For BaCl2 (Pnma), the thickness of a film with (001) faces is sought at which the surface energy comes to 0.267 J/m² (within 0.005 J/m²). Calculations with PBEsol in GPAW 26.7.0 were used for this. It should be kept in mind that calculations are possible at 4.7, 9.4, 14 and 18.7 Å and at no other settings.

Starting at 14 Å, the result is 0.283 J/m². Because the value lies above the target and the direction is unknown after one run, a run at 18.7 Å followed. It gives 0.286 J/m².

Since the last step went the wrong way, 9.4 Å was used next and gives 0.270 J/m². That lies within the tolerance, and no further runs were needed.